Finding the pressure that gives Pt3Sn (Cu3Au type) a chosen mean nearest-neighbour distance

We want the pressure at which Pt3Sn (Cu3Au type) has a mean nearest-neighbour distance of 2.862 Å, within 0.002 Å. To find it, runs are made with PET-OMat-S in UPET. A run may be requested at 0, 2, 4, 6 and 8 GPa, but not at any other setting.

We begin at 0 GPa, which gives 2.870 Å. The current value is too high. It is known that pressure usually brings the atoms closer together, so the appropriate next step is 4 GPa, for which the value is 2.851 Å. A straight line through the last two runs reaches the target at about 1.7 GPa. The nearest available setting is 2 GPa, which gives 2.861 Å. This is within the tolerance of the target, and the search is complete.